### Searching crystals of space group P312 that contain oxygen for a target formation energy

In this example we search 8 crystals of space group P312 that contain oxygen for a formation energy of −0.421 eV/atom, allowing 0.100 eV/atom, and we calculate the formation energy of one candidate at a time with PBE in CP2K. Before starting, we list the volume per atom of each candidate, which is known from earlier calculations.

| candidate | volume per atom (Å³) |
|---|---|
| LiNiBrO6 | 10.9 |
| LiNiIO6 | 11.8 |
| LiNiClO6 | 10.1 |
| PbBiSbO6 | 16.3 |
| LaZrTaO6 | 14.6 |
| PbSbPO6 | 13.6 |
| LaHfTaO6 | 14.4 |
| LaTiTaO6 | 13.7 |

Among crystals of space group P312 that contain oxygen, a larger volume per atom has mostly gone together with a lower formation energy in earlier results. We use this trend to decide which candidate to try next. Our first choice is LiNiBrO6, for which we obtain −0.267 eV/atom. Since the result is too high, LiNiIO6 comes next. Its volume per atom of 11.8 Å³ is larger. The calculation gives −0.481 eV/atom. The result lies close enough to the target of −0.421 eV/atom, and this crystal is therefore the one sought.